Setting the density of ZrHf4N5 (I4/mmm): a search over biaxial strain in the (001) plane

The question is which biaxial strain in the (001) plane brings the density of ZrHf4N5 (I4/mmm) to 13.09 g/cm³, within 0.04 g/cm³. Calculations with PBEsol in Quantum ESPRESSO answer it. The available settings are limited to -2, -1, 0, +1 and +2 %.

Run 1 at 0 % yields 12.69 g/cm³.

The value is too low. Since stretching a crystal usually lowers its density, the next setting is -1 %, which gives 12.90 g/cm³.

A straight line through the last two runs reaches the target at about -1.9 %. The nearest available setting, -2 %, gives 13.11 g/cm³.

This meets the target of 13.09 g/cm³ within tolerance, so no further runs are needed.